## Screening of crystals of space group P6_3/mmc that contain arsenic by shear modulus

A shear modulus of 23.4 GPa, within 4.0 GPa, was sought among 13 crystals of space group P6_3/mmc that contain arsenic by calculating one candidate at a time with PET-OMAD-S in UPET. Earlier calculations have provided the formation energy for each candidate. These values are given below.

```
candidate,formation energy (eV/atom)
KHgAs,-0.36
BaAgAs,-0.77
Nb2SiAs,-0.51
Nb2BAs,-0.74
SrAl2As2,-0.66
Na3As,-0.40
Nb2AsC,-0.73
Li2CuAs,-0.51
Li3As,-0.71
BaAuAs,-0.91
Ag3As,0.14
KZnAs,-0.45
BaLiAs,-0.98
```

Among crystals of space group P6_3/mmc that contain arsenic, a higher formation energy has been found in earlier results to go mostly with a lower shear modulus, and the choice of candidates was guided accordingly.

First, Li2CuAs was calculated, yielding a shear modulus of 38.4 GPa. This result is too high, so a candidate with a higher formation energy was taken next: KHgAs, with a formation energy of −0.36 eV/atom. It gave 17.4 GPa. The two most recent results, joined by a straight line, point to a formation energy of roughly −0.40 eV/atom. Na3As, with −0.40 eV/atom, is the nearest remaining candidate, and its calculation gave 13.9 GPa. Contrary to expectation, the result for Na3As lies further from the target, so the formation energy alone is not decisive. Further candidates were then calculated. A crystal with a lower formation energy was needed after this low value, and KZnAs, at −0.45 eV/atom, was calculated, giving 23.1 GPa. This crystal is thus the one that was looked for, and no further candidates were calculated.